**Setting the density of states near the Fermi level of Ti5C2N3 (C2/m) by adjusting the thickness of a film with (100) faces**

I ask at which thickness of a film with (100) faces the density of states near the Fermi level of Ti5C2N3 (C2/m) reaches 0.425 states/eV per atom, within 0.007 states/eV per atom, and answer this with PBEsol calculations in SIESTA. The structures used here had been relaxed beforehand with PBE, a different method. The settings available to me were 4.4, 8.7, 13.1 and 17.5 Å, and I have no results in between.

My first run, at 13.1 Å, gives 0.445 states/eV per atom. This is too high, and a single run does not show which direction to take, so I run a second calculation at 8.7 Å. It gives 0.493 states/eV per atom. The change moved away from the target. I therefore try 17.5 Å, on the opposite side, and obtain 0.428 states/eV per atom. This is close enough to 0.425 states/eV per atom to meet the tolerance, and I stopped there.